**Dependence of the volume per atom of Ba2TiSnO6 (P4/mmm) on pressure**

For Ba2TiSnO6 (P4/mmm), the pressure is sought at which the volume per atom equals 12.971 Å³, with a tolerance of 0.020 Å³. The values are obtained from calculations with rigid-ion Morse in LAMMPS. The set of permitted settings comprises 0, 2, 4 and 6 GPa and nothing beyond these.

The first run, at 0 GPa, gives 13.441 Å³. It is known that pressure lowers the volume per atom. As the value at this stage is too high, the search proceeds to 2 GPa, which gives 13.277 Å³. A straight line fitted to the last two values meets the target at approximately 5.7 GPa. The run at 6 GPa, the setting closest to this estimate, returns 12.979 Å³. This value lies within the tolerance, and the search concludes.

For reference, the runs are tabulated below in the order of their execution.

```
pressure (GPa)  volume per atom (Å³)
0                             13.441
2                             13.277
6                             12.979
```